# Tuning the density of Al2GaInO6 (R3) by biaxial strain in the (0001) plane

At which biaxial strain in the (0001) plane does the density of Al2GaInO6 (R3) reach 5.67 g/cm³, within 0.01 g/cm³? We answered this with calculations using SevenNet-l3i5+D3(BJ) in SevenNet 0.13.0. The available runs are restricted to -1, 0, +1 and +2 %, and intermediate settings were not computed.

We started at +1 %, which gives 5.53 g/cm³.

Given that stretching a crystal usually lowers its density, a value that is too low points toward 0 %, and the run there gave 5.60 g/cm³.

A straight line through the last two runs reaches the target at about -1.0 %. The nearest available setting is -1 %, which gives 5.67 g/cm³.

This is within the tolerance, which ends the search after three runs.

The table below lists all runs described above, in the order in which they were made.

```
strain (%),density (g/cm³)
1,5.53
0,5.60
-1,5.67
```